We search 12 crystals of space group P2_1/c for one with an effective hole mass of 1.36 mₑ to within 0.06 mₑ, running PBEsol calculations in GPAW 26.7.0 one candidate at a time. Here is the band gap of each candidate, as found in earlier calculations.

```
candidate	band gap (eV)
CaMgO4	3.48
KAuO2	0.88
ZrS2	0.48
RbBSe3	1.46
HfGeO4	2.51
SrGa2As2	0.94
SnSiO4	2.09
PbSe2O5	2.97
RbBS3	2.21
YCuSe2	0.83
CaMgTe4	1.37
ZnCdSe2O6	3.30
```

Earlier results give us a hint for crystals of space group P2_1/c. Those whose band gap is larger mostly have an effective hole mass that is larger, so we pick candidates with that in mind.

1. The first candidate is HfGeO4, with an effective hole mass of 1.87 mₑ.
2. We need to come down, so we try a smaller band gap: SnSiO4 at 2.09 eV, which gives 1.42 mₑ.

That lies close enough to 1.36 mₑ, so this is the crystal the search was meant to find.